Aim of this series: the biaxial strain in the (0001) plane giving LiAlO2 (R-3m) a band gap of 5.96 eV within 0.06 eV, found from runs with PBE in Quantum ESPRESSO. The runs were limited to -1, 0, +1 and +2 %. No other settings were possible.

A first calculation at 0 % gave 6.13 eV. Since the value was too high and one run gave no direction, the next run was placed at -1 %. Result: 6.41 eV. From a straight line through the last two points, the target lay at about +0.6 %. At +1 %, the nearest available setting, the result was 5.85 eV. The search ended without a match. The target, 5.96 eV, lay between the results for 0 % and +1 %, two neighbouring settings, yet both missed it by more than the tolerance. +1 % came closest at 5.85 eV. Linear interpolation put the target at roughly +0.6 %.